## Search for a wanted minimum direct gap among crystals that contain lanthanum

Out of 9 crystals that contain lanthanum, one with a minimum direct gap of 1.931 eV is wanted, within 0.070 eV. The minimum direct gap of each candidate is calculated separately, with vdW-DF in SIESTA 5.4.2.

For each candidate, the mean nearest-neighbour distance has been calculated before. These values are collected in the table below.

```
candidate                  mean nearest-neighbour distance (Å)
LaSO (Cmce)                                              2.346
LaAlO3 (cubic perovskite)                                2.085
LaGaO3 (I4/mcm)                                          2.124
LaAuSe2 (Pnnm)                                           2.687
LaAuS2 (Pnnm)                                            2.543
KLaHf2O6 (I-42m)                                         2.221
LaLuO3 (I4/mcm)                                          2.267
LaAlO3 (I4/mcm)                                          2.068
LaScO3 (I4/mcm)                                          2.184
```

In earlier results for crystals that contain lanthanum, the mean nearest-neighbour distance and the minimum direct gap mostly move in opposite directions, so that a larger mean nearest-neighbour distance tends to mean a smaller minimum direct gap. The candidates are picked with this in mind. A first calculation for KLaHf2O6 gives a minimum direct gap of 3.725 eV. That is too high. A candidate with a larger mean nearest-neighbour distance is needed, so LaAuSe2 (2.687 Å) comes next and gives 1.899 eV. The result lies within the tolerance, which makes this the crystal the search set out to find.